The task is to find the strain along [001] under uniaxial stress at which IrO2 (rutile) has a uniaxial stress of 10.5 GPa, within 1.0 GPa. I use PBEsol in the unnamed code for the calculations. I can only run the calculations at -2, -1, +1 and +2 %, so the answer must be picked from these settings.

Starting at +1 %, I obtain 5.2 GPa. The current result is too low. I use the fact that more stretching needs more tensile stress to choose the side, and run +2 %. The result is 10.5 GPa. This meets the target of 10.5 GPa within the tolerance, and the search stops.